**Locating a given minimum direct gap among crystals that contain magnesium**

To identify which of 11 crystals that contain magnesium had a minimum direct gap of 1.911 eV within 0.100 eV, the candidates were calculated individually with PBEsol in GPAW 26.7.0. Previously calculated values of the formation energy for the candidates were as follows.

| candidate | structure | formation energy (eV/atom) |
|---|---|---|
| MgZnSi2O6 | R3 | −2.5074 |
| MgS | P4_2/mnm | −1.4030 |
| Mg4ZrSnO8 | F-43m | −2.6677 |
| Mg2ZnSe2S | Cmc2_1 | −1.0855 |
| MgSn2Br6 | P-31m | −1.0952 |
| Mg4CdS5 | P3m1 | −1.2722 |
| MgCu2SiTe4 | I-4 | −0.2235 |
| Sr2MgB2Se6 | C2/m | −0.9274 |
| MgZrF6 | R-3 | −3.6993 |
| Mg2Zn2Te3S | Cm | −0.6889 |
| Mg2Zn3O5 | Cm | −1.9278 |

Among crystals that contain magnesium, a higher formation energy had been found mostly to go with a smaller minimum direct gap in earlier results. The search made use of this trend.

For Mg4CdS5, the first candidate, the calculated minimum direct gap was 2.101 eV. As the value exceeded the target, the next candidate was MgSn2Br6, whose formation energy was higher at −1.0952 eV/atom. The result was 1.863 eV. The crystal was therefore the one sought, and the search concluded.